Among 17 crystals of two elements, we look for a volume per atom of 23.94 Å³, within 1.00 Å³, and run PBE+D3(BJ) in the unnamed plane-wave code on one candidate at a time. The following table lists the mean atomic mass, known beforehand for every candidate.

| candidate | structure | mean atomic mass (u) |
|---|---|---|
| B2O | P-3m1 | 12.5 |
| AlIr | CsCl type | 109.6 |
| InSe | P6_3/mmc | 96.9 |
| MgH2 | P4_2/mnm | 8.8 |
| NaI | Cmmm | 74.9 |
| CeO2 | CdI2 type | 57.4 |
| TiAl | WC type | 37.4 |
| HgTe | P4/nmm | 164.1 |
| CaSe | Cmmm | 59.5 |
| VSi2 | P6_222 | 35.7 |
| TiS2 | CdI2 type | 37.3 |
| Bi2Te3 | R-3m | 160.2 |
| ScRu3 | Cu3Au type | 87.0 |
| InPd | CsCl type | 110.6 |
| NaBi | P4/mmm | 116.0 |
| GeSe | GeS type | 75.8 |
| BN | C2/m | 12.4 |

Earlier results for crystals of two elements show that those with a higher mean atomic mass mostly have a larger volume per atom. This guides the choice of candidates. For B2O, the first candidate, we obtain a volume per atom of 9.03 Å³. Since the value lies below the target, we choose a higher mean atomic mass and calculate InSe (96.9 u), which gives 29.50 Å³. A linear estimate from the last two results suggests a mean atomic mass of about 74.0 u. Among those left, NaI is nearest, at 74.9 u. Its result is 33.22 Å³. The rule of thumb fails for NaI, whose result moves away from the target, showing that the mean atomic mass does not settle everything. The search proceeds. Since the value lies above the target, we choose a lower mean atomic mass and calculate VSi2 (35.7 u), which gives 12.25 Å³. From a linear estimate, the target lies at a mean atomic mass of about 57.6 u. Among the candidates left, CeO2 is closest with 57.4 u, giving 16.94 Å³. The value falls short, so we move to CaSe, with a higher mean atomic mass of 59.5 u. It returns 23.32 Å³. That matches the target of 23.94 Å³, and the search stops after six runs.